At which pressure does HfTiSi4 (F222) have a volume per atom of 14.67 Å³? We accept a deviation of 0.05 Å³. The calculations use PBE in GPAW. You can run the calculation at 0, 2.5, 5 and 7.5 GPa, but at no other setting.

We start at 0 GPa. The result is 15.32 Å³. The current value is too high. Because pressure lowers the volume per atom, the next setting is 2.5 GPa. This run gives 15.05 Å³. We draw a straight line through the last two results. It meets the target at about 6.0 GPa. We run at 5 GPa, the closest setting we have, and get 14.81 Å³. A straight line through the last two points crosses the target near 6.5 GPa. The closest setting we can run is 7.5 GPa. It gives 14.58 Å³. No setting meets the tolerance. The neighbouring settings 5 GPa and 7.5 GPa give results on either side of 14.67 Å³. The better of the two is 7.5 GPa, at 14.58 Å³. Linear interpolation puts the target near 6.5 GPa.